This section describes a search among 9 crystals of space group I-4 for a Debye temperature of 330.04 K, within a tolerance of 20.00 K. Each candidate was calculated in turn with PBEsol as implemented in VASP.

The mean atomic mass of every candidate is known in advance and is listed below.

```
candidate,mean atomic mass (u)
In2HgSe4,106.6
ZnAl2Se4,62.2
ZrSnS4,56.4
AlGa4N5,37.6
Ga2CuAuS4,66.0
Cd2SiSnP4,61.9
AlGaAg2Se4,78.5
Ag2AsPN4,47.2
Si9Ge,32.5
```

The choice is guided by earlier results for crystals of space group I-4: those with a higher mean atomic mass mostly have a lower Debye temperature.

We started with In2HgSe4, which gives 169.51 K. This is too low, so the next candidate should have a lower mean atomic mass. We chose Ga2CuAuS4, with a mean atomic mass of 66.0 u, which gives 268.87 K. Fitting a straight line to the last two results gives a mean atomic mass of about 41.0 u for the target. The next candidate is AlGa4N5 (37.6 u), the nearest one remaining, which gives 654.27 K. A linear estimate from the last two results places the target near a mean atomic mass of 61.5 u. The closest remaining candidate is Cd2SiSnP4, at 61.9 u, which gives 323.47 K. That matches the target of 330.04 K, so this is the crystal sought, found after four runs.